### Which biaxial strain in the (0001) plane gives Re (hcp) the wanted volume per atom

For Re (hcp), the biaxial strain in the (0001) plane is varied until the volume per atom reaches 14.21 Å³, within 0.05 Å³. Each value comes from PBEsol in the unnamed code. Runs are only possible at the settings -2.4, -1.2, 0, +1.2 and +2.4 %.

The search begins at 0 %, with a result of 14.55 Å³.

The current result is too high, and stretching a crystal usually gives it more volume. The search therefore moves to -1.2 % and obtains 14.31 Å³.

Still short of the target, so we continue in the same direction to -2.4 % and get 14.08 Å³.

The search ends without a match. The target of 14.21 Å³ falls between the results of the neighbouring settings -2.4 % and -1.2 %, and both miss it by more than the tolerance. -1.2 % comes closest, at 14.31 Å³. Linear interpolation puts the target near -1.7 %.